Adjusting the mean nearest-neighbour distance of MgZnO2 (R-3m) by varying the biaxial strain in the (0001) plane

For MgZnO2 (R-3m), the biaxial strain in the (0001) plane is to be found at which the mean nearest-neighbour distance comes to 2.1456 Å ± 0.0020 Å. Each setting is calculated with PBEsol in GPAW 26.7.0. We can perform runs at 0, +1.5, +3 and +4.5 %, but at no other settings.

At 0 %, the starting point, the calculation gives 2.1124 Å. So far the result is too low. It is known that stretching a crystal usually moves its atoms apart. The search therefore continues with +1.5 %, and the calculation returns 2.1284 Å. A linear estimate from the last two points puts the target near +3.1 %, so the run is made at +3 %, the closest setting available, and gives 2.1447 Å. That is within the tolerance, and no further run is needed.